### Setting the pressure to obtain a given mean nearest-neighbour distance for ZrHf (WC type)

To find where the mean nearest-neighbour distance of ZrHf (WC type) equals 3.150 Å within 0.002 Å, we vary the pressure and calculate each setting with PBE in GPAW. We compute this quantity only at 0, 1.5, 3 and 4.5 GPa.

Starting at 3 GPa, we obtain a value of 3.135 Å. Because pressure usually brings the atoms closer together and the present value is too low, we choose 1.5 GPa as the next setting. It gives 3.149 Å. This run satisfies the tolerance and completes the search.